Among 9 films with (111) faces that contain rhodium, the aim was to find one with a work function of 5.31 eV within 0.03 eV. The work function was calculated for one candidate at a time with PBEsol in Quantum ESPRESSO.

The table below gives the mean nearest-neighbour distance for each candidate, as obtained in previous calculations.

```
candidate    crystal structure                     film  mean nearest-neighbour distance (Å)
Ni2Rh3(111)                  –  11 Å, Ni at the surface                               2.5520
Rh2Ru3(111)                  –  11 Å, Rh at the surface                               2.6319
Au2Rh3(111)                  –  11 Å, Au at the surface                               2.6520
Cu2Rh3(111)                  –  11 Å, Cu at the surface                               2.5999
Rh2Ir3(111)                  –  11 Å, Rh at the surface                               2.6679
Co2Rh3(111)                  –  11 Å, Co at the surface                               2.5400
Pt2Rh3(111)                  –  11 Å, Pt at the surface                               2.6524
Rh(111)                    fcc                    4.4 Å                               2.6129
Rh3Ir2(111)                  –  11 Å, Ir at the surface                               2.6569
```

Earlier results for films with (111) faces that contain rhodium had shown a tendency for those with a larger mean nearest-neighbour distance to have a larger work function as well, and the search made use of this.

The search began with Rh3Ir2(111), which gave 5.64 eV. As the last result was too high, the search moved to a smaller mean nearest-neighbour distance and took Rh(111) (2.6129 Å), giving 5.30 eV. This crystal met the requirement, and the search ended after two runs.